**Looking for the strain along [1-100] under uniaxial stress that gives ZrHfCN (P3m1) the wanted Fermi velocity**

Goal for ZrHfCN (P3m1): find the strain along [1-100] under uniaxial stress at which its Fermi velocity reaches 4.915 ×10⁵ m/s, within 0.020 ×10⁵ m/s. We calculate this with PBEsol in VASP 6.6.1. The available settings are limited to -2.4, -1.2, 0, +1.2 and +2.4 %, and the answer must be sought among these.

Starting point 0 %, result 5.113 ×10⁵ m/s. Too high so far. To see which direction helps, a second run at -1.2 %: 5.184 ×10⁵ m/s.

The linear estimate says about +3.3 %. We ran the nearest available setting, +2.4 %, and got 4.913 ×10⁵ m/s. This falls within the tolerance of the target, and the search ends after three runs.